For AgNO2 (Imm2), we search for the strain along [100] under uniaxial stress that gives a volume per atom of 12.83 Å³ within 0.01 Å³. The calculations use r2SCAN+D4 in VASP 6.6.1. The available settings are -1.2, 0, +1.2 and +2.4 %, and no others.

A first calculation at 0 % gives 12.91 Å³.

So far the result is too high, and stretching a crystal usually gives it more volume. The search therefore continues with -1.2 % and obtains 12.83 Å³. The value falls within the tolerance, and the search concludes here.